The bulk modulus of crystals of space group P3m1: locating a target value

Which crystal has a bulk modulus of 63.38 GPa, within 1.00 GPa? There are 9 crystals of space group P3m1 to choose from. We calculate the bulk modulus for one at a time, with PBE+D3 in SIESTA 5.4.2.

We already know the volume per atom of every candidate from earlier calculations. The values are as follows.

```
candidate   volume per atom (Å³)
Zn3CdSe4                  24.605
AlGa2InSb4                31.291
AlGaSbP                   25.035
Zn2TeSe                   26.418
AlGaSbAs                  26.585
Ca2AsCl                   29.764
ZnCdSeS                   23.590
Cd2HgTe3                  35.599
Zn3CdO4                   13.237
```

To choose, we look at earlier results for crystals of space group P3m1. There, a lower bulk modulus mostly goes with a larger volume per atom.

We start with Cd2HgTe3. The result is 37.15 GPa. We are too low. A crystal with a smaller volume per atom should help. Ca2AsCl has 29.764 Å³ and gives 36.00 GPa. The value for Ca2AsCl went away from the target. The volume per atom is clearly not the only factor. The search continues. We are too low. A crystal with a smaller volume per atom should help. ZnCdSeS has 23.590 Å³ and gives 65.80 GPa. Fit a straight line to the last two results. The target then lies at a volume per atom of roughly 24.091 Å³. So we take Zn3CdSe4, whose volume per atom is 24.605 Å³. It gives 62.74 GPa. This is the crystal sought. We found it after four runs.